For Mg2ZnO3 (P-3m1), which strain along [0001] under uniaxial stress gives a mean nearest-neighbour distance of 2.1059 Å? A result within 0.0007 Å counts. We find out with rigid-ion Morse in LAMMPS 22 Jul 2025. Keep the available settings in mind. They are 0, +1, +2 and +3 %, and nothing in between.

We start at 0 %. The result is 2.1045 Å.

The last value was too low. Since stretching a crystal usually moves its atoms apart, the right move is toward +2 %. The result there is 2.1123 Å.

The results at 0 % and +2 % fall on either side of the target. We try +1 %, which lies between them, and get 2.1082 Å.

So no setting hits the target. The target, 2.1059 Å, falls between the results for 0 % and +1 %, two neighbouring settings, but both miss by more than the tolerance. The best we have is 0 %, which gives 2.1045 Å. A straight line between the two results would reach the target near +0.4 %.

All the runs above are gathered in the next table. The order is the order in which they were run.

| strain (%) | mean nearest-neighbour distance (Å) |
|---|---|
| 0 | 2.1045 |
| 2 | 2.1123 |
| 1 | 2.1082 |